Which of the crystals that contain potassium has the wanted minimum direct gap?

We search 12 crystals that contain potassium for a minimum direct gap of 0.88 eV, within 0.20 eV, using PBE calculations in GPAW, one candidate after another.

Earlier calculations give the volume per atom of each candidate, listed in the table below.

| candidate | structure | volume per atom (Å³) |
|---|---|---|
| KLi4Ag3S4 | P-43m | 19.835 |
| KH3F4 | R-3c | 12.963 |
| KNaO | half-Heusler | 18.910 |
| KNaPt4Se3S3 | Cm | 24.200 |
| KAlF4 | I-4m2 | 16.644 |
| K2Sn2SbP | P3m1 | 33.866 |
| KScSn2O6 | P4/mmm | 13.112 |
| KScTi2O6 | P4/mmm | 11.565 |
| K2CuBiBr6 | Fm-3m | 33.780 |
| KHf2BiO6 | P4/mmm | 14.184 |
| Cs4KF5 | C2/m | 26.864 |
| KAs4ClO6 | P6/mmm | 18.958 |

For crystals that contain potassium, the volume per atom and the minimum direct gap mostly move in opposite directions in earlier results, with a larger volume per atom going with a smaller minimum direct gap. The choice below follows this. Starting with KScTi2O6, the result is 1.86 eV. The result is too high, so the search moves to a larger volume per atom. For KHf2BiO6, with 14.184 Å³, the value is 2.72 eV. Against the rule of thumb, KHf2BiO6 takes the result further from the target. Clearly volume per atom is not the only factor, and the search continues. Since the result is too high, we pick a crystal with a larger volume per atom, namely KLi4Ag3S4 (19.835 Å³), and get 0.98 eV. Since the result lies within the tolerance, the search is over and this crystal is the one sought.